# RbPbI2Br (Pmmm) and the pressure needed for a target density

We look for the pressure that brings the density of RbPbI2Br (Pmmm) to 5.05 g/cm³, within 0.06 g/cm³, using revTPSS calculations in VASP 6.6.1. Only the settings 0, 1.5, 3 and 6 GPa are available for calculation.

The first run, at 0 GPa, gives 4.59 g/cm³. The value so far is too low. Since pressure raises the density, the next run moves to 3 GPa, which gives 5.35 g/cm³. Fitting a straight line to the last two runs, we expect the target at about 1.8 GPa. The run at 1.5 GPa, the nearest setting, returns 5.02 g/cm³. That meets the target of 5.05 g/cm³ within the tolerance, so no further runs are needed.